Finding the right thickness of a film with (11-20) faces for a target electron affinity of Mg3HgTe2S2 (P3m1)

The question here: at what thickness of a film with (11-20) faces does the electron affinity of Mg3HgTe2S2 (P3m1) reach 3.269 eV, within 0.020 eV? We answer it with PBEsol calculations in VASP 6.6.1. In this set of calculations, runs are possible at 4.3, 6.5, 8.6 and 10.8 Å and nowhere in between.

The first run, at 10.8 Å, gives 3.715 eV.

We started at the edge of the range and landed too high. From here the search can only go one way, so we try 6.5 Å. This gives 3.478 eV.

Still short of the target, so we push on to 4.3 Å, which gives 3.281 eV.

That meets the target, so we stop after three runs.